We look for the strain along [001] under uniaxial stress that brings the density of GaNi2Sb (Pmn2_1) to 8.21 g/cm³, allowing a deviation of 0.01 g/cm³. Each run uses MACE-MPA-0 in MACE. Keep in mind that the crystal can be computed at -1.2, 0, +1.2 and +2.4 % only.

A first run is made at 0 %, and it gives 8.25 g/cm³. It is known that stretching a crystal usually lowers its density. Since the value so far is too high, this points the search toward +2.4 %, and that setting gives 8.17 g/cm³. The linear estimate from the last two runs is about +1.2 %. The closest setting we can use is +1.2 %, and there the result is 8.21 g/cm³. At +1.2 %, the value is 8.21 g/cm³, which meets the target of 8.21 g/cm³. The search took three runs.